# Finding the volume per atom at which GaN (zinc blende) reaches a set band gap

Target: a band gap of 1.61 eV for GaN (zinc blende), with a tolerance of 0.03 eV. The setting to vary is the volume per atom, and the calculations use revPBE+D3(BJ) in the unnamed code. We can only run the calculations at 11.215, 11.672, 11.902 and 12.131 Å³.

At 11.902 Å³, the first result is 1.49 eV. This falls short of the target. A second run at 11.215 Å³ shows how the value responds, giving 1.87 eV.

A linear estimate based on the last two runs gives 11.69 Å³. Next is 11.672 Å³, the closest available setting, with a result of 1.62 eV. The value lies within the tolerance of the target, so no further runs are needed.